# Computational search for a given effective hole mass in crystals of space group Pm-3m

From a set of 11 crystals of space group Pm-3m, a crystal with an effective hole mass of 0.79 mₑ, within 0.05 mₑ, is to be found by successive PBEsol calculations with FLEUR MaX-R8.1. Earlier calculations provide the band gap of every candidate, and these values are collected below.

```
candidate  band gap (eV)
Li4HCl3            4.684
K4ICl3             4.524
Sr3CaSe4           2.000
RbAg3Cl4           0.954
K3BrO              0.911
Cs3RbH4            1.604
Li4I3Br            4.091
Na3LiBr4           4.191
K4BrF3             5.046
NaLi3Br4           4.617
Cs3RbF4            5.260
```

For crystals of space group Pm-3m, it is known from earlier results that the effective hole mass is mostly larger where the band gap is larger. This relation is applied when candidates are chosen.

1. The first candidate, Sr3CaSe4, yields an effective hole mass of 0.39 mₑ.
2. Since this result is too low, a crystal with a larger band gap is selected next: Li4I3Br, with 4.091 eV, which gives 0.82 mₑ.

This result is within the tolerance, so this crystal was identified as the one sought.